**Locating a specified mean nearest-neighbour distance among crystals that contain indium**

Among 9 crystals that contain indium, one with a mean nearest-neighbour distance of 2.819 Å, within 0.030 Å, is sought. Calculations use PET-OMAD-S in UPET, one candidate per run. The table below gives the mean atomic mass of every candidate, which is known beforehand.

| candidate | structure | mean atomic mass (u) |
|---|---|---|
| InAg2 | Cmcm | 110 |
| AlIn5Sb4As2 | Pm | 103 |
| AlGa2InSb4 | R3m | 96 |
| YAlIn2N4 | P2/m | 50 |
| Al2InBSb4 | P3m1 | 83 |
| Al3InAs3N | Pmm2 | 54 |
| AlGaIn2N4 | Aem2 | 48 |
| AlGaIn2Sb3As | Cm | 96 |
| InMo3Te3 | P6_3/m | 112 |

Among crystals that contain indium, mean atomic mass and mean nearest-neighbour distance mostly rise together in earlier results: a higher mean atomic mass goes with a larger mean nearest-neighbour distance. The search uses this.

AlGa2InSb4 is calculated first. Its mean nearest-neighbour distance is 2.670 Å. The last value is too low. Moving to a higher mean atomic mass, the next candidate is InMo3Te3, with 112 u. It gives 2.834 Å. This crystal meets the target of 2.819 Å within tolerance. The search ends after two runs.